### Share of B replaced by Ga as a control parameter for the entropy at 298 K of BP (zinc blende)

For BP (zinc blende), the share of B replaced by Ga is sought at which the entropy at 298 K comes to 18.35 J/(K·mol of atoms), with a tolerance of 0.80 J/(K·mol of atoms). Each run is a PBEsol calculation in VASP. Calculations are available only at 0, 25, 50, 75 and 100 %.

At 100 %, the starting point, the value is 26.21 J/(K·mol of atoms). A value that is too high at the extreme setting of the range leaves only one direction open. The search continued with 75 % and obtained 22.30 J/(K·mol of atoms). A straight line through the last two runs reaches the target at about 50 %. The nearest available setting is 50 %, which gives 18.31 J/(K·mol of atoms). This satisfies the tolerance around the target 18.35 J/(K·mol of atoms), and the search concludes after three runs.